The search covers 8 films with (001) faces that contain titanium and looks for a work function of 4.086 eV ± 0.040 eV. Each candidate gets its own PBEsol calculation in Quantum ESPRESSO. From earlier calculations, the candidates have the following mean nearest-neighbour distances:

| candidate | crystal structure | film | mean nearest-neighbour distance (Å) |
|---|---|---|---|
| Ti4CuSi3(001) | – | 10 Å, Cu at the surface | 2.44 |
| TiNiSi(001) | Pnma | 7.0 Å | 2.37 |
| LiTiO2(001) | I4_1/amd | 8.4 Å | 2.00 |
| ZrTi4N5(001) | Immm | 7.6 Å | 2.01 |
| TiAu4(001) | I4/m | 7.9 Å | 2.73 |
| Ti(001) | fcc | 4.1 Å | 2.69 |
| Ti3Nb2N5(001) | Immm | 7.6 Å | 2.08 |
| TiN(001) | rock salt | 16.8 Å | 2.07 |

The choice follows a trend seen in earlier results for films with (001) faces that contain titanium. Those with a larger mean nearest-neighbour distance mostly have a larger work function.

1. The search begins with ZrTi4N5(001), whose work function is 3.048 eV.
2. That is too low, so the next candidate has a larger mean nearest-neighbour distance: Ti4CuSi3(001), at 2.44 Å. It gives 3.948 eV.
3. The result stays under the target. The next candidate, Ti(001), has a larger mean nearest-neighbour distance (2.69 Å) and gives 4.108 eV.

This is the crystal sought. The search takes three runs in all.